### Screening crystals that contain sodium for a given volume per atom

Among 14 crystals that contain sodium, one is sought whose volume per atom equals 32.2 Å³ to within 0.8 Å³. Calculations with r2SCAN in the unnamed code are made for a single candidate at a time.

For each candidate, the mean atomic mass is available in advance, as follows.

| candidate | structure | mean atomic mass (u) |
|---|---|---|
| NaRhO2 | R-3m | 39 |
| NaSc2HgTe4 | P4/mmm | 103 |
| NaSbTe2 | R-3m | 100 |
| NaLiSb2Se4 | P2_1/m | 74 |
| NaCrO2 | R-3m | 27 |
| NaNbO3 | R3c | 33 |
| NaSn2As2 | C2/m | 82 |
| Na3Ag2Cl5 | Immm | 46 |
| NaMgAlS3 | C2/c | 28 |
| NaHf2BiO6 | R3 | 68 |
| BaNaTi2O6 | P4/mmm | 35 |
| K2Na2I2O | I4/mmm | 56 |
| NaPd4Sb2 | R-3m | 99 |
| Na3ClF2 | C2/m | 24 |

For crystals that contain sodium, previous results indicate that the volume per atom is mostly larger where the mean atomic mass is higher, and the search makes use of this. Starting with NaLiSb2Se4 gives a volume per atom of 25.4 Å³. With the value below the target, a candidate with a higher mean atomic mass is needed, and NaSbTe2 (100 u) gives 31.8 Å³. That matches the target of 32.2 Å³ to within tolerance, so this crystal is the one sought, found after two runs.